This search looks for the pressure at which the density of states near the Fermi level of Li2NbBiSe6 (R-3) comes to 0.46 states/eV per atom, within 0.01 states/eV per atom. Each run uses PBEsol in VASP. Only the values 0, 1.5, 3 and 6 GPa can be sampled in the calculations.

The starting point is 0 GPa. It gives 0.64 states/eV per atom. Run one used the outermost setting, and the value came out too high. The remaining settings are all on one side. The search moved to 3 GPa. This run gave 0.52 states/eV per atom. The direction was right, but the step was too small. A run further on, at 6 GPa, gives 0.47 states/eV per atom. This meets the target of 0.46 states/eV per atom within the tolerance. The search ends.